We want to find the pressure at which AlGa2InSb4 (Cm) has a change in volume per atom of -5.70 %, give or take 0.40 %. To find it, we run PBE in GPAW. Runs exist for 1.5, 3, 4.5 and 6 GPa. Those are the only settings we can pick from.

Our first setting is 4.5 GPa, and it gives -8.06 %. That's under the target, and a single run doesn't show the direction. So we try 6 GPa, and that gives -10.07 %. A linear estimate from the last two points puts the target near 2.7 GPa. So we go to 3 GPa, the closest available setting, and get -5.75 %. So the result falls within the tolerance, and the search is finished after three runs.